The aim is to find the strain along [001] under uniaxial stress at which the volume per atom of ZrTi3O8 (C222) reaches 12.077 Å³, to within 0.005 Å³. The volume per atom is calculated with PBEsol in VASP 6.6.1. Calculations are available only at the following settings: -3, -1.5, 0, +1.5 and +3 %.

A first calculation at 0 % gives 12.063 Å³.

The next run uses +1.5 % and gives 12.088 Å³. This choice follows from the value so far being too low, since stretching a crystal usually gives it more volume. Here the search finishes with no setting inside the tolerance. The results for 0 % and +1.5 %, which sit next to each other among the available settings, bracket the target of 12.077 Å³. The nearest result is that of +1.5 %, 12.088 Å³, and a linear estimate puts the target at about +0.8 %.